We look for the strain along [010] under uniaxial stress at which ZrHfO4 (Pmmn) has a volume per atom of 11.86 Å³. A deviation of up to 0.01 Å³ is accepted. The calculations use BLYP in VASP 6.6.1. We can run calculations at the following settings only: 0, +1, +2 and +3 %.

At 0 %, the first run gives 11.82 Å³. At this point the value is too low. The relevant fact is that stretching a crystal usually gives it more volume. This points to +2 % as the next setting. The run gives 11.90 Å³.

The last two runs define a straight line. That line meets the target at about +1.0 %. The next run is at the nearest available setting, +1 %, and gives 11.86 Å³. The result lies within the tolerance. The search took three runs in total.